Search over biaxial strain in its plane for a wanted maximum zone-centre phonon frequency without LO shift in Hf3SeS5 (single layer)

At which biaxial strain in its plane does the maximum zone-centre phonon frequency without LO shift of Hf3SeS5 (single layer) reach 312.16 cm⁻¹, within 0.70 cm⁻¹? Answered by PET-OMAD-S+D3(BJ) calculations in UPET 0.3.1. Runs are possible only at -0.75, 0, +0.75 and +1.5 %.

Run 1, at 0 %, gives 316.76 cm⁻¹. The value is above target. One run does not show which way to go, so −0.75 % is tried next, giving 321.17 cm⁻¹.

By a linear estimate the target lies at about +0.78 %. Next run at +0.75 %, the nearest setting: 312.27 cm⁻¹. This lies within tolerance. No further runs are needed.